### How the pressure controls the density of Ga4GeO8 (C2/m)

The task is to find the pressure at which Ga4GeO8 (C2/m) has a density of 5.29 g/cm³, to within 0.03 g/cm³, using calculations with BLYP in SIESTA. Only 0, 3, 6 and 12 GPa are available as settings for the runs, and any answer must be chosen from among them.

At 6 GPa, where we start, the calculation gives 5.40 g/cm³.
Our current result is too high, and we know that pressure raises the density. This tells us which side of the range to search, and the next run, with 3 GPa, gives 5.28 g/cm³.
Since the value now falls within the tolerance, no further runs are needed, and the search finishes after two runs.